## BeO (zinc blende): biaxial strain in the (111) plane needed for a given in-plane stress

BeO (zinc blende), in-plane stress. Want 8.63 GPa, within 0.90 GPa. Will scan biaxial strain in the (111) plane. WC calculations in Quantum ESPRESSO 7.5. We can compute at -1.6, -0.8, +0.8 and +1.6 % and at no other settings.

Initial setting -1.6 %. Got -9.44 GPa.

Value too low at this point. More stretching needs more tensile stress, so we try +0.8 % next. The run gives 4.24 GPa.

By a straight line through the last two points, the target lies at about +1.57 %. The run at +1.6 %, the closest setting available, gives 8.20 GPa.

This meets the target of 8.63 GPa. Done after three runs.